This section asks which pressure gives Rb2HgF4 (I4/mmm) a density of 5.194 g/cm³, within 0.010 g/cm³. Each run is an r2SCAN calculation in GPAW 26.7.0. Runs are only possible at the following settings: 0, 0.5, 1, 1.5 and 2 GPa.

We start at 1.5 GPa, which gives 5.304 g/cm³. So far the value is too high. Since pressure raises the density, the next run moves to the side that this points to, with 1 GPa, and gives 5.247 g/cm³.

From a linear estimate based on the last two runs, the target lies at about 0.54 GPa. Running at 0.5 GPa, the nearest available setting, yields 5.187 g/cm³. At 0.5 GPa the result of 5.187 g/cm³ is close enough to 5.194 g/cm³, so we stop here after three runs.